This section traces a search for the strain along [100] under uniaxial stress at which the minimum direct gap of LiGaS2 (P2_1) equals 2.33 eV, within 0.01 eV, based on PBEsol calculations performed in VASP. It should be kept in mind that the calculations were restricted to 0, +1.2, +2.4 and +3.6 %.

At 0 %, the initial run returns 2.38 eV. A value that is too high at the very end of the range leaves only one direction open. The search accordingly moves to +1.2 %, where the result is 2.33 eV. That result is close enough to the target, so no further runs are needed. In total the search took two runs.